## The mean nearest-neighbour distance of NbAlO4 (P-4m2) as the pressure is varied

Using PBE in Quantum ESPRESSO 7.5, we searched for the pressure at which NbAlO4 (P-4m2) has a mean nearest-neighbour distance of 1.908 Å, within 0.001 Å. Only 0, 2, 4, 6 and 8 GPa are available as settings for the runs.

Starting at 6 GPa, we obtain 1.900 Å.

The current result is too low. Because pressure usually brings the atoms closer together, the search moved to 4 GPa, which gave 1.903 Å.

From a straight line through the last two results, the target lies at about 0.7 GPa. At 0 GPa, the closest setting, the value is 1.908 Å.

This lies within the tolerance, which ends the search after three runs.